## Basal-plane lattice thermal conductivity at 300 K of crystals that contain aluminium: locating a target value

Among 10 crystals that contain aluminium, we look for one with a basal-plane lattice thermal conductivity at 300 K of 28 W/(m K), to within 4 W/(m K). Candidates are calculated one after another with PET-OMat-S in UPET 0.3.1.

The following table lists the mean atomic mass of the candidates, which is known beforehand.

| candidate | structure | mean atomic mass (u) |
|---|---|---|
| Al2InSb2As | I-4m2 | 81.2 |
| LiAlO2 | P4_12_12 | 16.5 |
| Al3GaIn2Sb6 | P3m1 | 92.6 |
| InAlN2 | R3m | 42.5 |
| Al3Ga2InN6 | P3m1 | 34.9 |
| AlGa7N8 | P3m1 | 39.2 |
| Al2GaBN4 | I-4 | 23.8 |
| Al5InAs6 | P3m1 | 58.3 |
| Al2InAs3 | P3m1 | 65.6 |
| Al2Ga2AsP3 | P3m1 | 45.2 |

Within crystals that contain aluminium, earlier results show that candidates with a higher mean atomic mass mostly have a lower basal-plane lattice thermal conductivity at 300 K. The next candidate is chosen accordingly.

The search begins with AlGa7N8, which gives 107 W/(m K).

To lower the result, Al3GaIn2Sb6 is taken next, with a higher mean atomic mass of 92.6 u. It gives 11 W/(m K).

From the last two results, a straight line places the target near a mean atomic mass of 83.1 u. Nearest among those left: Al2InSb2As (81.2 u). Result: 12 W/(m K).

To raise the result, Al2InAs3 is taken next, with a lower mean atomic mass of 65.6 u. It gives 23 W/(m K).

Fitting a straight line to the last two results gives a mean atomic mass of roughly 58.5 u. Of those left, Al5InAs6 (58.3 u) is nearest, and its value is 29 W/(m K).

The result is within the tolerance, so this is the crystal that was looked for.